The strain along [010] under uniaxial stress required for ZrHf3N4 (Imm2) to have a uniaxial stress of -5.3 GPa, within a tolerance of 1.0 GPa, is found through a series of PBE calculations in SIESTA. Calculations are available only at the settings -2, -1, +1 and +2 %.

A first calculation at -2 % yields -10.3 GPa. The value obtained so far is too low. Since more stretching needs more tensile stress, the next run uses -1 %, which gives -5.0 GPa. The result therefore matches the target of -5.3 GPa within the tolerance, and no further runs are needed.